The search covers 11 crystals of space group Cm and seeks a band gap of 1.792 eV, within 0.100 eV. The band gap of each candidate is calculated separately with PBE in GPAW 26.7.0. The following table reports the formation energy of each candidate from earlier calculations.

| candidate | formation energy (eV/atom) |
|---|---|
| Li3PSeS3 | -0.89 |
| CoRu3Mo2 | 0.05 |
| SiO2 | -2.68 |
| In2GeSnO7 | -1.54 |
| In3Sb2As | -0.16 |
| KNaAg2Se2 | -0.62 |
| KScCd2F8 | -2.76 |
| LuScTa2Se8 | -0.92 |
| Fe3NiP4 | -0.35 |
| Zn4SeS3 | -0.79 |
| Y4S5O | -2.31 |

For crystals of space group Cm, earlier results indicate that the formation energy and the band gap mostly move in opposite directions: a higher formation energy tends to accompany a smaller value of band gap. The choice of candidates follows this.

First, CoRu3Mo2 is calculated, giving a band gap of 0.000 eV. Because the result is too low, LuScTa2Se8 is calculated next. Its formation energy of -0.92 eV/atom is lower, and it yields 0.669 eV. A straight line through the last two results places the target at a formation energy of about -2.55 eV/atom. Of the remaining candidates, SiO2 comes closest with -2.68 eV/atom, and it gives 5.536 eV. The last two results, joined by a straight line, point to a formation energy of about -1.33 eV/atom. In2GeSnO7, with -1.54 eV/atom, is the closest remaining candidate and gives 1.525 eV. Too low a value calls for a lower formation energy, so Y4S5O (-2.31 eV/atom) follows. It gives 1.920 eV. Taken together with the rule that guided the search, the results so far place the formation energy of the wanted crystal between -2.31 eV/atom and -1.54 eV/atom. None of the untried candidates has a formation energy in that interval, so the search ends here after five runs. The closest result was that of Y4S5O, at 1.920 eV.